Finding the biaxial strain in the (001) plane that gives K2MgH4 (I4/mmm) the wanted minimum optical phonon frequency

Using the unnamed code with PBEsol, I searched for the biaxial strain in the (001) plane at which the minimum optical phonon frequency of K2MgH4 (I4/mmm) comes to 102.36 cm⁻¹, within 0.50 cm⁻¹. The runs are limited to the following settings: 0, +1.2, +2.4 and +3.6 %.

Starting at +1.2 % gives 108.83 cm⁻¹. That's too high, and one run doesn't show which way to go, so the next is at 0 %. It gives 111.69 cm⁻¹. A straight line through the last two runs reaches the target at about +3.9 %. The nearest available setting is +3.6 %, which gives 102.32 cm⁻¹. That meets the target of 102.36 cm⁻¹ within the tolerance. The search is finished.

All runs described above are collected in the table below, in run order.

| strain (%) | min. optical phonon at Γ (cm⁻¹) |
|---|---|
| 1.2 | 108.83 |
| 0 | 111.69 |
| 3.6 | 102.32 |